Using VASP with PBEsol, I determine at which strain along [100] under uniaxial stress the volume per atom of ZrTa2C3 (I4/mmm) is 11.618 Å³, to within 0.010 Å³. The set of settings I can compute is fixed to -2.4, -1.2, 0, +1.2 and +2.4 %, and no other setting can be checked.

I start at 0 %. The result is 11.479 Å³. So far the value is too low. It is known that stretching a crystal usually gives it more volume. I therefore choose +1.2 % as the next setting and obtain 11.548 Å³. I estimate the target at about +2.4 % with a straight line through the previous two runs. Running at +2.4 %, the nearest setting, I obtain 11.618 Å³. The result lies within the tolerance. I end the search after three runs.